### A search of crystals that contain copper for a given effective hole mass

Goal: an effective hole mass of 0.72 mₑ, within 0.07 mₑ, among 10 crystals that contain copper. Candidates are run singly with GFN1-xTB in tblite 0.8.0. The candidates and their band gaps, from earlier calculations:

```
candidate     structure  band gap (eV)
CuI         zinc blende           2.68
CuAg3Br4          P-43m           2.26
Cd2CuAg3I8           C2           2.67
CuCl        zinc blende           1.76
Cu6BrCl5           P31m           1.85
CuCl           wurtzite           1.79
Cu3I2Br              Cc           2.48
CuAg3I4           P-43m           2.65
CdCuAgI4            I-4           2.69
CuAgHgI4           P222           2.94
```

Earlier results for crystals that contain copper mostly pair a larger band gap with a smaller effective hole mass. The next candidate is chosen on that basis. First run: CuCl (zinc blende), giving 2.41 mₑ. The value is too high. CuAg3I4, whose band gap is larger at 2.65 eV, gives 0.71 mₑ. This is close enough to 0.72 mₑ. The crystal sought has been found after two runs.